There are 13 crystals of space group P31m that contain nitrogen to choose from. We want one with a lattice parameter c of 5.4872 Å, give or take 0.0500 Å. We calculate one candidate at a time with LAK in VASP 6.6.1.

For each candidate, the mean atomic mass is known in advance. The values are listed here.

| candidate | mean atomic mass (u) |
|---|---|
| ScAl2B3N6 | 17.9 |
| Ga3B2SbAs3N3 | 51.6 |
| ScAl2Ga3N6 | 32.7 |
| Al2GaB3N6 | 20.0 |
| Al3Ga2InN6 | 34.9 |
| ScAl2In3N6 | 44.0 |
| Al2Ga3InN6 | 38.5 |
| Al6AsN5 | 25.6 |
| Y3Al2InN6 | 43.3 |
| AlGa2B3N6 | 23.6 |
| In6AsN5 | 69.5 |
| Al6P5N | 27.6 |
| Sc6AsN5 | 34.6 |

Earlier results for crystals of space group P31m that contain nitrogen show a trend. Those with a higher mean atomic mass mostly have a larger lattice parameter c. I used this to choose the next candidate. First we calculate ScAl2Ga3N6. It gives 5.1426 Å. Since the result is too low, we look for a higher mean atomic mass. ScAl2In3N6 has 44.0 u. Its result is 5.4937 Å. The value is close enough to 5.4872 Å. This crystal is the answer.